### Screening crystals that contain gallium for a set value of Debye temperature

Goal: find which of 12 crystals that contain gallium has a Debye temperature of 364.8 K, within 10.0 K. Candidates are calculated one at a time with SevenNet-0 in SevenNet 0.13.0.

Earlier calculations have already provided the volume per atom of every candidate:

| candidate | volume per atom (Å³) |
|---|---|
| ScGaO3 (C2/m) | 12.161 |
| Ga2In2SiO8 (C2/m) | 12.497 |
| Al2GaP3 (P3m1) | 20.860 |
| AlGaInAs3 (Cm) | 25.525 |
| Ga4Ge2SeS (I-4) | 23.666 |
| ScAlGaInS6 (Cm) | 20.644 |
| GaIn4As5 (Imm2) | 28.424 |
| Ga2SbAs (P-4m2) | 26.749 |
| Cs2Ga2SO3 (R-3m) | 22.645 |
| AlGa2N3 (P3m1) | 11.361 |
| Ti4Ga2Fe5Co (Amm2) | 13.168 |
| Mg2Ti3GaO8 (R-3m) | 11.117 |

Earlier results for crystals that contain gallium show that those with a larger volume per atom mostly have a lower Debye temperature. This guides the choice.

Run 1, Ga2SbAs: 207.2 K. Too low. We move to a smaller volume per atom and take ScAlGaInS6 (20.644 Å³), which gives 295.3 K. Since the value is too low, we pick Ti4Ga2Fe5Co, whose volume per atom is smaller at 13.168 Å³. The result is 368.3 K. With the target, 364.8 K, met, this is the crystal sought. The search ends after three runs.